## Crystals of the Cu3Au type: screening by lattice parameter a

Among 12 crystals of the Cu3Au type, one with a lattice parameter a of 3.8228 Å within 0.0400 Å is sought. r2SCAN+rVV10 calculations in VASP treat one candidate at a time. The candidates and their mean atomic masses, known in advance:

\begin{tabular}{lr}
\hline
candidate & mean atomic mass (u) \\
\hline
PdRh3 & 103.8 \\
YPb3 & 177.6 \\
NbRu3 & 99.0 \\
ZrZn3 & 71.8 \\
ZrCd3 & 107.1 \\
Ag3Ru & 106.2 \\
HfZn3 & 93.7 \\
ErTl3 & 195.1 \\
V3Ag & 65.2 \\
ZrHg3 & 173.2 \\
FeNi3 & 58.0 \\
HfIr3 & 188.8 \\
\hline
\end{tabular}

Earlier results for crystals of the Cu3Au type show that those with a higher mean atomic mass mostly have a larger lattice parameter a. This trend guides the choice of candidates, and it applies only to crystals of the Cu3Au type.

Starting with Ag3Ru, the calculated lattice parameter a is 4.0123 Å.

The next candidate, HfZn3, has a lower mean atomic mass of 93.7 u and gives 3.9801 Å.

This is too high, so a crystal with a lower mean atomic mass is next: ZrZn3, with 71.8 u. It gives 4.0218 Å.

Contrary to the rule of thumb, ZrZn3 moves the result away from the target, which shows that the mean atomic mass is not the only factor. The search continues. The next candidate, FeNi3, has a lower mean atomic mass of 58.0 u and gives 3.5040 Å.

Linear estimate: a mean atomic mass of about 66.5 u. The nearest remaining candidate, V3Ag (65.2 u), gives 3.8425 Å.

This matches the target of 3.8228 Å within the tolerance, so the crystal is the one looked for.